# Finding the strain along [010] under uniaxial stress that gives TiW4 (C2/m) a target volume per atom

At which strain along [010] under uniaxial stress does the volume per atom of TiW4 (C2/m) come to 16.049 Å³, within 0.007 Å³? Calculations with PET-OMat-S in UPET answer the question. A run is possible at -2.25, -1.5, -0.75 and 0 %, and at no setting in between or beyond.

A first run at 0 % returns 16.104 Å³. Because the value is too high and stretching a crystal usually gives it more volume, the search chooses -0.75 % next. That run returns 16.065 Å³. We keep the direction and extend the step to -1.5 %, which returns 16.029 Å³. The search ends without a match. The target of 16.049 Å³ lies between the results for the neighbouring settings -1.5 % and -0.75 %, yet both miss the tolerance. Of the two, -0.75 % comes closest with 16.065 Å³. Linear interpolation puts the target at roughly -1.08 %.

The table below lists every run described above, in the order we made them.

```
strain (%)  volume per atom (Å³)
0                         16.104
-0.75                     16.065
-1.5                      16.029
```